The task is to pick, from 10 crystals of space group Pm, a crystal whose transverse speed of sound is 3.327 km/s, within 0.090 km/s. The transverse speed of sound is computed with PET-OMat-S in UPET, one candidate after another.

Here is the mean atomic mass of every candidate, which is already available.

| candidate | mean atomic mass (u) |
|---|---|
| Ni3RuSi2Ge2 | 59.82 |
| Al2GaInSb2As2 | 78.98 |
| Zr2Hf4TiIrSi8 | 85.07 |
| ScAlGa4In2As8 | 73.74 |
| AlGa3SbAs3 | 72.83 |
| Al3BP2N2 | 22.71 |
| ZrHf2NiSi4 | 77.40 |
| ScAl2GaN4 | 28.08 |
| Y3Al3In2N8 | 43.09 |
| CaY2TeSe3 | 83.20 |

In crystals of space group Pm, the mean atomic mass and transverse speed of sound have tended to move in opposite directions in earlier results: a higher mean atomic mass mostly means a lower transverse speed of sound. That guides the search.

1. The first candidate is CaY2TeSe3, with a transverse speed of sound of 2.330 km/s.
2. Since the result is too low, I moved to a crystal with a lower mean atomic mass, namely Ni3RuSi2Ge2 (59.82 u), which gives 3.136 km/s.
3. The value is below the target. A crystal with a lower mean atomic mass is needed, so I took Y3Al3In2N8 (mean atomic mass of 43.09 u), and it gives 3.264 km/s.

So this is the one, and the search ends after three runs.